The task was to find the biaxial strain in the (001) plane at which the density of SiSn2Pb (Pmm2) reached 5.591 g/cm³, within 0.010 g/cm³. This was answered with calculations using LAK in VASP 6.6.1. Runs were limited to -1.5, -0.75, 0, +0.75 and +1.5 %, and the answer was sought among these settings only.

Starting at 0 %, the calculation returned 5.641 g/cm³. The next setting followed from physics: stretching a crystal usually lowers its density. As the value was too high, we ran +1.5 %, which gave 5.545 g/cm³. Drawing a straight line through the last two results gave about +0.78 % for the target. The run at +0.75 %, the nearest possible setting, gave 5.592 g/cm³. The value fell within the tolerance around the target of 5.591 g/cm³, which ended the search.